Search over thickness of a film with (010) faces for the target mean nearest-neighbour distance of TiTa (Cmmm)

At which thickness of a film with (010) faces does the mean nearest-neighbour distance of TiTa (Cmmm) reach 2.777 Å, within 0.006 Å? We answer this with MACE-MPA-0 calculations in MACE. Only the settings 4.6, 9.3, 13.9 and 18.6 Å are available for runs.

A first run at 13.9 Å returns 2.759 Å. The first result falls short of the target, but one point does not fix the direction. A run at 9.3 Å gives 2.719 Å.

Since the last step led away from the target, the next run goes to the opposite side, at 18.6 Å, and returns 2.779 Å. With the result inside the tolerance around the target of 2.777 Å, the search finishes after three runs.